Reaching a target volume per atom for Sc4InN5 (R-3m) by adjusting the biaxial strain in the (0001) plane

The target is a volume per atom of 11.36 Å³ for Sc4InN5 (R-3m). A deviation of up to 0.03 Å³ is acceptable. We change the biaxial strain in the (0001) plane and calculate with PET-OMAD-S in UPET. Keep in mind that only a few settings are available. They are -1.5, -0.75, 0, +0.75 and +1.5 %.

We begin at 0 %. The first run gives 11.43 Å³.

The current value is too high. Here the physics helps, since stretching a crystal usually gives it more volume. The next setting is therefore -0.75 %. It gives 11.30 Å³.

Between -0.75 % and 0 % there are no more settings to try. The target of 11.36 Å³ sits between their two results. Both results fall outside the tolerance. We report -0.75 % as the closest, with 11.30 Å³. A straight line through both results meets the target near -0.40 %.